### Determination of the pressure at which CaZn2O3 (P3m1) attains a target density

The question addressed was at which pressure the density of CaZn2O3 (P3m1) attains 4.71 g/cm³, within 0.02 g/cm³. It was answered by PBEsol calculations performed with VASP. Calculations can be performed only at the following settings: 0, 3, 6 and 12 GPa.

The search was started at 0 GPa. The result was 4.49 g/cm³.

A value that is too low has been obtained up to this point. Since pressure raises the density, the setting 6 GPa is selected next, and the result is 4.71 g/cm³.

This lies within the tolerance, and the search is ended.